Which of 14 crystals that contain magnesium has a band gap of 3.200 eV, within 0.200 eV? We calculate the band gap for one candidate at a time, with PBEsol in VASP.

The table below shows the mean nearest-neighbour distance for each candidate, taken from earlier calculations.

```
candidate           mean nearest-neighbour distance (Å)
MgAg2SnTe4 (I-42m)                                 2.75
Mg4ZnO5 (I4/mmm)                                   2.10
Mg2Sn2Te3S (Pmmm)                                  2.92
Mg2SiO4 (spinel)                                   1.78
Mg2Sc3AlO8 (R-3m)                                  1.99
Mg2GeSn5O8 (Pm)                                    2.07
LaMg2TaN4 (I-4m2)                                  2.18
MgSnH3 (Cmcm)                                      2.02
Mg2HgTe3 (I-4m2)                                   2.79
MgSb2 (I4/mmm)                                     3.13
MgCd2P2 (P-3m1)                                    2.64
Mg2CdHgSeS3 (Amm2)                                 2.49
MgZn2HgS4 (Pm)                                     2.36
Mg2ZnCdW4O16 (C2)                                  1.89
```

Earlier results for crystals that contain magnesium show that those with a larger mean nearest-neighbour distance mostly have a smaller band gap. We use this to guide the choice.

First we calculate LaMg2TaN4. We get 0.326 eV.

The value falls short. We choose Mg2SiO4, whose mean nearest-neighbour distance of 1.78 Å is smaller. The calculation yields 4.930 eV.

The linear estimate gives a mean nearest-neighbour distance of about 1.93 Å. Of the crystals left, Mg2ZnCdW4O16 lies nearest, at 1.89 Å. We get 3.095 eV.

That matches the target of 3.200 eV, and we stop here after three runs.